Search over biaxial strain in the (001) plane for a target density of LaClO (P4/nmm)

The biaxial strain in the (001) plane giving a density of 5.38 g/cm³ ± 0.01 g/cm³ for LaClO (P4/nmm) is sought. Runs are made with CHGNet 0.3.0+D3(BJ) in the chgnet package. The available settings are limited to -3, -1.5, 0, +1.5 and +3 %.

Starting at 0 %, a value of 5.50 g/cm³ is found. Because stretching a crystal usually lowers its density, and the value obtained so far is too high, the search was moved to +1.5 %. This run gave 5.44 g/cm³. A straight line through the last two runs reaches the target at about +3.0 %. The nearest available setting, +3 %, gives 5.38 g/cm³. The result lies within the tolerance of the target, so the search was ended after three runs.